I looked for the pressure that brings the lattice parameter c of Ti2CuAuSi4 (P-4m2) to 8.6026 Å, within 0.0200 Å, using PBEsol in the unnamed plane-wave code and trying one setting after another. Runs are possible only at 0, 5, 10 and 15 GPa, so that is the set of settings to choose from.

My starting point was 0 GPa, and the result there was 8.6538 Å.

The value so far was too high, and since pressure usually shortens the lattice parameters, the next setting had to lie on the side that corrects this. I chose 5 GPa, which gave 8.5307 Å. The search ended without a match. The target of 8.6026 Å lies between the results for the neighbouring settings 0 GPa and 5 GPa, but neither comes within the tolerance. 0 GPa is the closer one, giving 8.6538 Å. Interpolating linearly between the two, the target would be reached at about 2.1 GPa.